Runs with LAK in VASP were used to locate the pressure at which the mean nearest-neighbour distance of La2H2C (I-4m2) equals 2.35 Å to within 0.01 Å. Runs are restricted to the following settings: 0, 2, 4, 6 and 8 GPa.

I started at 8 GPa, which gives 2.29 Å. So far the value is too low. The next setting follows from the fact that pressure usually brings the atoms closer together, which points to 4 GPa. Its result is 2.35 Å. That result is within the tolerance of the target, which ends the search.